**Searching over the biaxial strain in the (001) plane for a wanted volume per atom of AuPdSn8 (C222)**

At which biaxial strain in the (001) plane does the volume per atom of AuPdSn8 (C222) reach 24.09 Å³, within 0.04 Å³? We answer this with calculations using r2SCAN in VASP. The runs are limited to -2.25, -1.5, -0.75 and 0 %.

At 0 %, the first run gives 24.82 Å³. So far the result is too high. Since stretching a crystal usually gives it more volume, we move to −0.75 %. The result is 24.59 Å³.

Draw a straight line through the last two results. It meets the target near −2.38 %. The closest setting we can use is −2.25 %, which gives 24.09 Å³. This result matches 24.09 Å³ within the tolerance. So the search is complete.